Runs with PET-MAD-S 1.6 in UPET are used to find the pressure that brings the lattice parameter b of Ga4AsP3 (Amm2) to 7.684 Å, within 0.009 Å. Calculations are available only at 0, 1.5, 3 and 6 GPa.

The search starts at 1.5 GPa, which gives 7.734 Å. The value so far is too high. Since pressure usually shortens the lattice parameters, the next setting is 3 GPa, which gives 7.689 Å. This is within the tolerance, so the search ends after two runs.